### Locating the pressure at which Sc3InN4 (C2/m) attains a required change in volume per atom

To identify the pressure giving a change in volume per atom of -2.2 % (tolerance 0.1 %) for Sc3InN4 (C2/m), we performed PBE calculations in VASP at several settings. Runs are available at 1.5, 3, 4.5 and 6 GPa and at no other settings.

We began at 1.5 GPa, which yields -0.8 %. Since the first run was made at an extreme setting and the value obtained was too high, the remaining settings all lie on one side. Of these, 4.5 GPa is the next, and it gives -2.3 %. With the target of -2.2 % now matched within the tolerance, the search ends after two runs.